Density among crystals of space group R-3m

Among 9 crystals of space group R-3m, one is sought whose density equals 9.6 g/cm³ to within 0.2 g/cm³. Candidates are calculated in turn with PET-MAD-S 1.6, using UPET 0.3.1. Each candidate is listed below with its mean atomic mass, a quantity already known:

\begin{tabular}{lr}
\hline
candidate & mean atomic mass (u) \\
\hline
Ta2Nb3C5 & 70.1 \\
CsNaCl2 & 56.7 \\
ZrNbN2 & 53.0 \\
AlGaAu6F12 & 75.3 \\
HfTaV4 & 93.9 \\
BaSrZrHfO6 & 59.1 \\
Ge3Sn3N8 & 49.0 \\
Bi2Se3 & 131.0 \\
SiGe5N8 & 35.9 \\
\hline
\end{tabular}

For crystals of space group R-3m, previous results indicate that the density is mostly higher where the mean atomic mass is higher. The choice of the next candidate is based on this trend. Starting with SiGe5N8, one obtains a density of 6.2 g/cm³. The value lies below the target. The search therefore turns to AlGaAu6F12, whose mean atomic mass of 75.3 u is higher, and obtains 8.9 g/cm³. According to a linear estimate, a mean atomic mass of approximately 85.5 u should meet the target. The nearest of the remaining crystals is HfTaV4, whose mean atomic mass is 93.9 u, and the calculation gives 10.0 g/cm³. The search ends without a match. From the results so far and the rule that guided the search, the wanted crystal should have a mean atomic mass between 75.3 u and 93.9 u. None of the untried candidates falls in that range. The closest result was that of HfTaV4, at 10.0 g/cm³.